Here we look for a strain along [001] under uniaxial stress that brings the band gap of Zr3HfO8 (Amm2) to 3.79 eV. The tolerance is 0.04 eV. The runs use PBE in Quantum ESPRESSO. Only a fixed set of settings can be run: -4.5, -3, -1.5 and 0 %.

Our first setting is 0 %. It gives 4.14 eV. Since the first setting was at the end of the list and gave a value that is too high, the remaining settings all lie on one side. We take -1.5 %. The result is 4.01 eV. Using a straight line through the last two runs, we expect the target near -4.0 %. The closest setting is -4.5 %, and it gives 3.67 eV. A straight line through the last two runs reaches the target at about -3.4 %. The nearest available setting is -3 %. It gives 3.85 eV. So no setting hits the target. The target, 3.79 eV, falls between the results for -4.5 % and -3 %, two neighbouring settings, but both miss by more than the tolerance. The best we have is -3 %, which gives 3.85 eV. A straight line between the two results would reach the target near -3.5 %.